Here we look for a crystal among 9 crystals of space group Cm with a minimum direct gap of 3.15 eV, within 0.08 eV, calculating the minimum direct gap with HSE06@PBE in GPAW 26.7.0 candidate by candidate. The structures used here come from an earlier relaxation with PBE. Each candidate's mean atomic mass is already available, as listed here.

```
candidate    mean atomic mass (u)
Al5InAs6                     58.3
MgZn2O3                      33.8
Al5InP6                      36.3
Al5GaAs6                     54.5
Hg2Pb2Te3Se                 159.7
Al5InSb6                     81.7
Al2GaAs2P                    50.8
Ta2O5                        63.1
AlGa4Sb3AsP                  77.7
```

Earlier results for crystals of space group Cm show that those with a higher mean atomic mass mostly have a smaller minimum direct gap, which helps guide the choice.

The search starts with Al5GaAs6, which gives 1.77 eV. Too low. Moving to a lower mean atomic mass, the next choice is MgZn2O3 (33.8 u), which yields 3.15 eV. This crystal is within the tolerance, and the search is complete.